We have 13 films that contain iron and want one with a surface energy of 2.01 J/m², allowing 0.07 J/m². Calculations with PBEsol in VASP are made for one candidate at a time.

Earlier calculations give the following values of mean nearest-neighbour distance for the candidates.

```
candidate      crystal structure    film  mean nearest-neighbour distance (Å)
Fe3Ni2Pt(100)               Cmmm   5.4 Å                                2.455
FeCoB(110)                  Fmmm   3.6 Å                                1.959
Fe4Ni(110)                  I4/m  13.3 Å                                2.410
FePt(101)                 P4/mmm   8.7 Å                                2.605
Fe4B3(001)                  C2/c   7.4 Å                                1.919
CeFeSi(100)               P4/nmm   8.0 Å                                2.390
Fe2Ni3Ru(110)             P4/mmm   7.1 Å                                2.435
Mn2Fe3(100)                 C2/m  17.2 Å                                2.380
FeCoNi(010)                 Imm2   3.5 Å                                2.381
Zr2Fe(101)                I4/mcm  10.4 Å                                2.540
MgFeCuMo(110)               P4mm   5.6 Å                                2.520
FeSn2(101)                I4/mcm   4.1 Å                                2.529
Fe2C(001)                   Pnnm   7.0 Å                                1.869
```

Earlier results for films that contain iron show that those with a larger mean nearest-neighbour distance mostly have a lower surface energy. We use this to guide the choice. We begin with FeCoB(110), for which the calculation gives 2.96 J/m². The value lies above the target. Moving to a larger mean nearest-neighbour distance, we calculate Mn2Fe3(100), whose mean nearest-neighbour distance is 2.380 Å, and get 3.30 J/m². For Mn2Fe3(100), the result went the wrong way despite the rule of thumb. Clearly the mean nearest-neighbour distance does not decide everything, and the search goes on. Since we are above the target, we choose a crystal with a larger mean nearest-neighbour distance. Zr2Fe(101), at 2.540 Å, gives 2.01 J/m². This is the crystal we were looking for, and the search ends here after three runs.